We calculate the bulk modulus of 11 crystals of two elements with SevenNet-l3i5 in SevenNet, one candidate at a time, until one comes within 9.0 GPa of 193.7 GPa. Here is the volume per atom for each candidate, as found in earlier calculations.

\begin{tabular}{lrr}
\hline
candidate & structure & volume per atom (Å³) \\
\hline
PbTe & rock salt & 35.4 \\
Ga4C & R-3m & 19.6 \\
Zr3As4 & I-43d & 19.5 \\
Si3Sn5 & P-43m & 29.6 \\
Ni3Pd & P2\_1/m & 12.1 \\
Ni7Au & P4/mmm & 11.7 \\
CuIr & P4/mmm & 13.6 \\
Ni4Ru5 & I4/mmm & 12.6 \\
Ge13Sn & Cm & 24.5 \\
AlIr7 & I4/mmm & 14.4 \\
AuPt & P4/mmm & 16.7 \\
\hline
\end{tabular}

Previous results for crystals of two elements show bulk modulus mostly decreasing as volume per atom increases, so the candidates are chosen with that in mind.

For AlIr7, the first candidate, we get 342.5 GPa.

The result is above the target. Next is Ge13Sn, whose volume per atom is larger at 24.5 Å³, and it comes out at 57.2 GPa.

A straight line through the last two results puts the target at a volume per atom of about 19.7 Å³. Of the candidates left, Ga4C comes nearest with 19.6 Å³, and it gives 49.1 GPa.

With Ga4C, the result moved away from the target. The volume per atom is a useful guide here, but not a complete one. We need to go up, so we try AuPt, whose volume per atom of 16.7 Å³ is smaller. The calculation gives 193.8 GPa.

That matches 193.7 GPa within the tolerance, so this crystal is the one, found after four runs.